On the pressure required for a given elastic constant C12 of ZnS (zinc blende)

The question considered here is which pressure gives ZnS (zinc blende) an elastic constant C12 of 108.2 GPa, to within 2.0 GPa. It is answered with PBEsol calculations carried out in VASP 6.6.1. The set of settings at which calculations were possible is limited to 0, 2.5, 5, 7.5 and 10 GPa.

At 5 GPa, the initial run yields 87.4 GPa. Being too low, the first value calls for a second run, since the appropriate direction cannot be inferred from one result. At 10 GPa, the value is 108.8 GPa. With this result inside the tolerance, the search is complete after two runs. Interpolating between the calculated points, a value of exactly 108.2 GPa would correspond to roughly 9.86 GPa.